## Adjusting biaxial strain in the (001) plane to reach a target mean nearest-neighbour distance in MnCoNi2 (Pmm2)

A series of PET-OMat-S calculations in UPET was undertaken to establish the biaxial strain in the (001) plane at which the mean nearest-neighbour distance of MnCoNi2 (Pmm2) lies within 0.005 Å of 2.479 Å. Runs are possible at -4.5, -3, -1.5 and 0 % and at no other settings.

The initial run was made at 0 % and produced 2.495 Å. The value obtained so far is too high. Since stretching a crystal usually moves its atoms apart, the next run was made at -3 %, which gives 2.442 Å. A straight line through the last two runs reaches the target at about -0.9 %. The nearest available setting is -1.5 %, which gave 2.480 Å. This lies within the tolerance of the target, and the search is concluded after three runs.

The table below gives the complete record of runs, arranged in the order in which they were made.

| strain (%) | mean nearest-neighbour distance (Å) |
|---|---|
| 0 | 2.495 |
| -3 | 2.442 |
| -1.5 | 2.480 |